Calculations with r2SCAN, performed in the unnamed plane-wave code, are used to find the biaxial strain in the (001) plane that brings the in-plane stress of CoNi3Si8 (Pmmm) to -4.0 GPa within 0.7 GPa. Only the settings -2, -1, +1 and +2 % could be sampled in the runs.

The initial run is performed at +2 % and gives 5.9 GPa. The last value was found to be too high. This points to the side of -1 %, because more stretching needs more tensile stress, and a value of -3.8 GPa was obtained with that setting. Since the deviation from -4.0 GPa is within the tolerance, this setting was accepted and the search was terminated after two runs.